Target for this search: a mean nearest-neighbour distance of 2.49 Å, within 0.02 Å, among 10 crystals that contain manganese. The candidates are calculated one by one with MACE-MPA-0 in MACE 0.3.16. For all candidates, the mean atomic mass is available in advance. The values are as follows.

```
candidate,structure,mean atomic mass (u)
MnCo2Pd,P4mm,69.81
Mn6ZnAlC2,P4/mmm,44.60
VMnP2,P-3m1,41.96
MnFe2Ni9,P4/mmm,57.91
Mn2Zn3Ni,P4/mmm,60.78
Mn5NiGeSn,Amm2,65.59
Mn2Fe3Co3,Pmma,56.78
Mn6InGeC2,P4/mmm,54.11
MnFe3Co2,Cmmm,56.72
MnFePdPt,Pmmm,103.07
```

The choice is guided by a trend seen in earlier results for crystals that contain manganese: where the mean atomic mass is higher, the mean nearest-neighbour distance is mostly larger as well.

The search began with MnFe3Co2. Its mean nearest-neighbour distance came out as 2.46 Å.

The result falls short of the target. The next candidate is therefore Mn2Zn3Ni, whose mean atomic mass is higher at 60.78 u. Its result was 2.59 Å.

Drawing a straight line through the previous two results pointed to a mean atomic mass of about 57.66 u. Among those left, MnFe2Ni9 (57.91 u) was closest. Its result was 2.50 Å.

The result matches the target of 2.49 Å, so this is the crystal that was looked for. The search took three runs.